# Tuning the basal-plane lattice thermal conductivity at 300 K of MgAl2C2 (P-3m1) by pressure

The question for MgAl2C2 (P-3m1) is which pressure puts its basal-plane lattice thermal conductivity at 300 K at 20.91 W/(m K), allowing 0.30 W/(m K) either way. We find out with PET-OMat-S calculations in UPET 0.3.1. The settings available for the runs were 0, 2, 4 and 8 GPa, and no others.

The first run, at 4 GPa, gives 22.50 W/(m K).

The value is above the target. With only one run we cannot tell which direction helps, so we try 2 GPa as well, which gives 20.95 W/(m K). With this result inside the tolerance, we can stop the search.